## Which of the crystals of three elements has the wanted band gap

This search looks among 11 crystals of three elements for a band gap of 2.5 eV, within 0.2 eV, calculating one candidate at a time with MS2 in GPAW 26.7.0.

The table below lists the formation energy of each candidate, taken from earlier calculations.

```
candidate                  formation energy (eV/atom)
ZnCd2Se3 (I-4m2)                                -0.59
K2SiF6 (Fm-3m)                                  -3.05
BaAuAs (P-6m2)                                  -0.94
ScInN2 (P4/mmm)                                 -0.88
LiAgS (half-Heusler)                            -0.65
LiLuO2 (I4_1/amd)                               -2.95
SnPbO3 (cubic perovskite)                       -1.42
Zn2Cu3Pd (P-3m1)                                -0.17
VFeSb (half-Heusler)                            -0.23
MgCdSe2 (P3m1)                                  -0.97
MgZnSe2 (P4/mmm)                                -0.85
```

Among crystals of three elements, a higher formation energy has mostly gone with a smaller band gap in earlier results. The search uses this as a guide. The first candidate is ZnCd2Se3, with a band gap of 1.1 eV. MgCdSe2 follows, as its formation energy of -0.97 eV/atom is lower and the last result was too low. The result is 1.8 eV. A straight line through the last two results puts the target at a formation energy of about -1.35 eV/atom. Of those left, SnPbO3 comes nearest (-1.42 eV/atom), and it gives 2.0 eV. Too low. Next comes LiLuO2, whose formation energy is lower at -2.95 eV/atom, and it gives 4.2 eV. Across four runs, the search did not find the wanted crystal. Going by the results and the guiding rule, its formation energy ought to be between -2.95 eV/atom and -1.42 eV/atom. None of the untried candidates is in that range. The closest result came from SnPbO3, at 2.0 eV.